The task is to find the pressure for which the band gap of KF (rock salt) equals 6.87 eV, allowing 0.05 eV. Runs are done with PBEsol in GPAW 26.7.0. The available settings are 0, 3, 6 and 9 GPa. No runs are possible between or beyond them.

First run at 0 GPa: 6.17 eV. A value below the target at the end of the range leaves only one direction open. The run with 6 GPa comes next and gives 6.89 eV. That meets the target of 6.87 eV within tolerance. No further runs needed. The runs, interpolated, would give exactly 6.87 eV at about 5.83 GPa.